This report tracks a search: we vary the biaxial strain in the (110) plane for Ba2ZrTiO6 (P4/mmm) until its in-plane stress reaches -3.37 GPa within 0.70 GPa, calculating with PBEsol in VASP. At present the workflow accepts just the settings -2, -1, +1 and +2 %.

At +1 %, the first calculation yields 3.40 GPa. The last run leaves the value too high. It is known that more stretching needs more tensile stress. Accordingly, the next run takes -1 %, giving -3.79 GPa. That meets the tolerance, and the search for -3.37 GPa ends here.